# Screening crystals that contain zirconium for a given elastic constant C11

Using the unnamed code with r2SCAN, we calculate the elastic constant C11 of 11 crystals that contain zirconium one by one until one comes to 305.15 GPa, within 20.00 GPa. The table lists the formation energy for each candidate, taken from earlier calculations.

| candidate | formation energy (eV/atom) |
|---|---|
| Zr2MoC2N (P3m1) | −0.9041 |
| Zr2BC (P-3m1) | −0.6600 |
| Zr2HfC2N (P3m1) | −1.4230 |
| ZrHfBe10 (P6/mmm) | −0.2605 |
| ZrTe (NiAs type) | −0.9635 |
| ZrTi2NbN4 (P4mm) | −1.7000 |
| Li5ZrAs2N (P4/mmm) | −0.8674 |
| Zr2PC (P-3m1) | −1.0964 |
| ZrTaC2 (P-3m1) | −0.9080 |
| Zr2TiNbN4 (P-6m2) | −1.6881 |
| Zr3Al (Pm-3n) | −0.2664 |

Earlier results for crystals that contain zirconium show that those with a higher formation energy mostly have a lower elastic constant C11. This guides the choice of candidates. The first candidate is Li5ZrAs2N, and its elastic constant C11 comes out as 128.31 GPa. To raise the value, the next candidate has a lower formation energy. This is Zr2TiNbN4 at −1.6881 eV/atom, giving 516.12 GPa. A straight line through the last two results puts the target at a formation energy of about −1.2416 eV/atom. Of the remaining candidates, Zr2PC comes nearest (−1.0964 eV/atom), and it gives 300.61 GPa. This is within the tolerance, so this crystal is the one sought.